Search over biaxial strain in the (001) plane for a specified band gap of AlGa2N3 (Cmc2_1)

The aim is to find the biaxial strain in the (001) plane that brings the band gap of AlGa2N3 (Cmc2_1) to 2.716 eV, within a tolerance of 0.004 eV. The calculations are carried out with LDA in CP2K. Prior to these calculations, all structures had been relaxed using PBEsol. Calculations could be carried out only at the following settings: -2.4, -1.6, -0.8 and 0 %.

Starting at 0 %, the calculation yielded 2.631 eV.
Because the first run was made at the extreme setting and its result was too low, the search can proceed in one direction only. The run at −0.8 % followed and gave 2.671 eV.
A straight line through the last two runs reaches the target at about −1.70 %. The nearest available setting, −1.6 %, gave 2.701 eV.
The target was approached but not reached. The next run was therefore made further along, at −2.4 %, and it gave 2.718 eV.
The result at −2.4 %, 2.718 eV, falls within the tolerance. The target of 2.716 eV was thus met after four runs.
For a result of exactly 2.716 eV, interpolation between the runs indicates about −2.306 %.

For reference, all runs are collected in the following table in chronological order.

```
strain (%)  band gap (eV)
0                   2.631
−0.8                2.671
−1.6                2.701
−2.4                2.718
```